# Setting the mean nearest-neighbour distance of Ta2VC3 (I4/mmm) by biaxial strain in the (001) plane

Target: a mean nearest-neighbour distance of 2.1425 Å, within 0.0006 Å, for Ta2VC3 (I4/mmm). Setting varied: biaxial strain in the (001) plane. Method: revTPSS in VASP 6.6.1. No setting other than -0.75, 0, +0.75 and +1.5 % can be run.

Run one, at -0.75 %: 2.1438 Å.
An extreme setting was tried first and returned a value above the target. The search continues on the one side left, with +0.75 %, which gives 2.1374 Å.
The target sits between the runs at -0.75 % and +0.75 %. The run at 0 % in between gives 2.1423 Å.
The value falls within the tolerance, and no further runs are needed.
Between the runs, interpolation gives about -0.100 % for a value of exactly 2.1425 Å.